Which of the point defects in crystals that contain oxygen reaches the wanted defect formation energy

The aim is to find, among 8 point defects in crystals that contain oxygen, a crystal whose defect formation energy is 12.522 eV to within 0.500 eV. The defect formation energy was computed with PBEsol in the unnamed plane-wave code, one candidate at a time.

The following table lists the outward shift of the neighbours of each candidate, taken from earlier calculations.

```
candidate    crystal structure                                     defect  mean outward shift of neighbours (Å)
BeO                   P4_2/mnm               Be vacancy, cell of 31 atoms                                  0.14
Ti2SiGeO8                   C2  O vacancy (site 2 of 4), cell of 23 atoms                                 -0.31
MgCoGeO4                  Imma        Mg-on-Co antisite, cell of 28 atoms                                  0.01
TaAlO4                    Pbcn               Al vacancy, cell of 47 atoms                                  0.16
Ti2MnCdO6                   Pc        Ti-on-Cd antisite, cell of 40 atoms                                 -0.20
CaCdSi2O6                 C2/c               Cd vacancy, cell of 39 atoms                                  0.09
TiWO4                     Pnc2         Ti-on-W antisite, cell of 24 atoms                                  0.01
Y3Sc2Al3O12              Ia-3d         Sc-on-Y antisite, cell of 80 atoms                                 -0.07
```

The choice is guided by earlier results for point defects in crystals that contain oxygen: those with a larger outward shift of the neighbours mostly also have a higher defect formation energy.

The first candidate is the O vacancy in Ti2SiGeO8, whose defect formation energy comes out as 5.499 eV. The value lies below the target. A crystal with a larger outward shift of the neighbours is therefore next: the Sc-on-Y antisite in Y3Sc2Al3O12, whose outward shift of the neighbours is -0.07 Å. It gives 0.983 eV. The rule of thumb fails for the Sc-on-Y antisite in Y3Sc2Al3O12, whose result lies further from the target. The outward shift of the neighbours alone does not determine the outcome, so we proceed with further candidates. Since the result is too low, we moved to a larger outward shift of the neighbours and calculated the Al vacancy in TaAlO4 (0.16 Å), obtaining 12.228 eV. This crystal is the one we were looking for, and the search ends here.